The question addressed was at what share of O replaced by S the maximum zone-centre vibration frequency of LiAgO (I4/mmm) would be 378.99 cm⁻¹, with a tolerance of 9.00 cm⁻¹. It was answered by a series of SevenNet-0 calculations in SevenNet. Runs were possible only at the following settings: 25, 50, 75 and 100 %.

Starting at 75 %, the calculation gave a value of 483.22 cm⁻¹. The result exceeded the target. With only one run, the direction of change was not yet known, so a further run was made at 50 %, which gave 518.13 cm⁻¹. The change had been in the wrong direction, so a run at 100 %, on the other side, followed and gave 380.45 cm⁻¹. This met the target of 378.99 cm⁻¹ within the tolerance, and no further runs were made.

The following table records every run in the sequence in which it was carried out.

| share replaced (%) | max. vibration at Γ (cm⁻¹) |
|---|---|
| 75 | 483.22 |
| 50 | 518.13 |
| 100 | 380.45 |